Finding the share of Ga replaced by Sn that gives Ga4AsP3 (Pmm2) a wanted distance to the site's neighbours

Question: what share of Ga replaced by Sn gives Ga4AsP3 (Pmm2) a distance to the site's neighbours of 2.537 Å, within 0.007 Å? Runs at several settings with LDA in VASP answer it. The calculations are limited to 0, 6.25, 12.5 and 25 %, and no other settings are possible.

Starting at 6.25 %, the value comes out as 2.519 Å. The value is below the target. With a single point the direction is not yet known, so we try 0 % next and get 2.346 Å. That moved away from the target. Going the other way, to 25 %, gives 2.586 Å. With the target between the values at 6.25 % and 25 %, the next calculation is at 12.5 %. It gives 2.536 Å. With this, the target 2.537 Å is met within the tolerance. The search is complete.